**Locating the pressure that yields a desired Debye temperature for SrO (rock salt)**

At which pressure does the Debye temperature of SrO (rock salt) reach 479.44 K, within 2.00 K? We answer this with PBEsol calculations in VASP 6.6.1. No setting other than 0, 3, 6, 9 and 12 GPa can be sampled.

At 0 GPa, the initial calculation yields 439.62 K. The opening run at the edge of the range produced a value that is too low. With one side excluded, the search continues at 3 GPa, which yields 452.40 K.

Linear estimation from the two latest runs gives about 9.3 GPa. The nearest available setting is 9 GPa, which returns 471.47 K. From a straight line through the last two runs, the target lies near 11.5 GPa. Running at the nearest setting, 12 GPa, yields 478.47 K. This lies within the tolerance, and the search ends after four runs.